The task is to find, among 9 crystals that contain sodium, a crystal whose mean nearest-neighbour distance is 2.458 Å within 0.050 Å. Each candidate is calculated in turn with vdW-DF-cx, using VASP 6.6.1. Each candidate's mean atomic mass is available in advance, and the values are set out below.

\begin{tabular}{lrr}
\hline
candidate & structure & mean atomic mass (u) \\
\hline
NaN3 & C2/m & 16.3 \\
Na4Se5S & Cm & 51.9 \\
Na2Se3 & Cmc2\_1 & 56.6 \\
NaAg2 & cubic Laves & 79.6 \\
NaZnCO3F & P-6m2 & 23.9 \\
NaIn3 & Cu3Au type & 91.9 \\
Na2Se2S & Cmc2\_1 & 47.2 \\
Na4SeS5 & Cm & 33.1 \\
Na2S3 & Cmc2\_1 & 28.4 \\
\hline
\end{tabular}

Previous results for crystals that contain sodium suggest that a higher mean atomic mass generally accompanies a larger mean nearest-neighbour distance. The choice of candidate is guided by this.

The first candidate is NaN3, whose mean nearest-neighbour distance comes out at 1.512 Å. Too low, so a higher mean atomic mass is wanted. We take Na2Se3 (56.6 u), which yields 2.699 Å. Drawing a straight line through the two most recent results, we expect the target near a mean atomic mass of 48.4 u. The closest remaining candidate is Na2Se2S, at 47.2 u, which yields 2.553 Å. From a linear estimate, a mean atomic mass of about 41.1 u should hit the target. Of the remaining crystals, Na4SeS5 is closest at 33.1 u, and its result is 2.481 Å. This is the crystal we were looking for, so the search ends here.